Let's search 14 crystals of space group Cm for one whose minimum direct gap comes to 3.403 eV, within 0.100 eV, calculating one candidate at a time with r2SCAN+rVV10 in the unnamed code. Here is the mean nearest-neighbour distance for every candidate, taken from earlier calculations:

| candidate | mean nearest-neighbour distance (Å) |
|---|---|
| Mo2Te3S | 2.563 |
| NaCNO | 1.494 |
| Ga3Tl3TeSe5 | 2.508 |
| AlGa2BN4 | 1.741 |
| LaYTa2S8 | 2.442 |
| La3YO6 | 2.338 |
| LaScTa2S8 | 2.407 |
| AgCNO | 1.443 |
| GaInSe2 | 2.516 |
| W4S3O5 | 2.113 |
| MgCd5S6 | 2.494 |
| W4Te5S3 | 2.535 |
| W3Te5Se | 2.639 |
| LaLuTa2S8 | 2.432 |

We can lean on earlier results here. For crystals of space group Cm, a larger mean nearest-neighbour distance mostly comes with a smaller minimum direct gap.

1. Our first calculation is for Ga3Tl3TeSe5, which comes to 0.510 eV.
2. This undershoots. The search turns to NaCNO, whose mean nearest-neighbour distance is smaller at 1.494 Å. The result is 5.172 eV.
3. A straight line through the last two results puts the target at a mean nearest-neighbour distance of about 1.879 Å. Of the candidates left, AlGa2BN4 is nearest, at 1.741 Å, and gives 3.337 eV.

That matches 3.403 eV, so the search ends here after three runs.